## Setting the mean nearest-neighbour distance of Si3Ge2C3 (Cmm2) by varying the biaxial strain in the (001) plane

We ask at which biaxial strain in the (001) plane the mean nearest-neighbour distance of Si3Ge2C3 (Cmm2) reaches 2.028 Å, within 0.001 Å. We answer this with PBE calculations in VASP. Calculations are available only at -1.5, -0.75, 0, +0.75 and +1.5 %.

Our first run uses 0 % and returns 2.021 Å. The result to date is too low. The next step follows from the fact that stretching a crystal usually moves its atoms apart. Setting +0.75 % gives 2.028 Å. This agrees with the target within the tolerance, and the search ends.